### A search over crystals that contain nitrogen for a given minimum direct gap

The task is to pick out, from 11 crystals that contain nitrogen, a crystal whose minimum direct gap is 1.6 eV within 0.1 eV. Each candidate is calculated in turn with PW91, using Quantum ESPRESSO. The structures used here come from an earlier relaxation with r2SCAN, not with the method used for these values.

The mean atomic mass of each candidate is already known and is listed below.

```
candidate	structure	mean atomic mass (u)
YScIn2N4	I-4m2	52
SnH5CI3N2	Amm2	45
YAlInN3	Imm2	45
YN	rock salt	51
TaNbN2	Cm	75
H4NF	P6_3mc	6
ScAlIn2N4	I-4m2	45
ScAlInN3	Imm2	38
YScGaN3	Imm2	41
YScAlN3	Imm2	34
YScInN3	Imm2	48
```

Among crystals that contain nitrogen, a higher mean atomic mass has mostly gone with a smaller minimum direct gap in earlier results. That helped decide which candidate to try.

Starting with YAlInN3, the result was 1.3 eV. The result lies below the target. The next candidate was YScGaN3, with a lower mean atomic mass of 41 u, and it gave 1.6 eV. That matches the target of 1.6 eV within the tolerance, so this is the crystal I was looking for. It took two runs to find it.